The study searches 9 crystals of three elements for one with a mean nearest-neighbour distance of 2.72 Å, within 0.04 Å. We compute the mean nearest-neighbour distance for one candidate after another, using PET-OMat-S in UPET.

Each candidate comes with a known mean atomic mass, listed below.

| candidate | mean atomic mass (u) |
|---|---|
| Nb2MoO8 (Cmm2) | 37.25 |
| LiErTa (P6_3/mmc) | 118.38 |
| Pd2SiGe (P2_1/m) | 78.39 |
| TiTaN2 (P-6m2) | 64.21 |
| WGe2O6 (C222) | 47.23 |
| AlGaSe3 (Cc) | 66.72 |
| Sn5Te3Se2 (R-3m) | 113.43 |
| Sn2PbC3 (P3m1) | 80.11 |
| AlGaAu (R-3m) | 97.89 |

Earlier work on crystals of three elements shows the mean nearest-neighbour distance mostly rising together with the mean atomic mass, so candidates with a higher mean atomic mass are expected to have a larger mean nearest-neighbour distance.

The first candidate is TiTaN2, and its mean nearest-neighbour distance comes out as 2.17 Å.

The result falls short of the target. We therefore pick AlGaAu, whose mean atomic mass is higher at 97.89 u, and obtain 2.62 Å.

A linear estimate from the last two results suggests a mean atomic mass of about 105.37 u. Among those left, Sn5Te3Se2 is nearest, at 113.43 u. Its result is 3.12 Å.

The screening stops at this point. For the target of 2.72 Å, the results so far and the guiding rule call for a mean atomic mass between 97.89 u and 113.43 u. None of the candidates still untried lies in that interval. Of the crystals computed, AlGaAu comes closest, with 2.62 Å.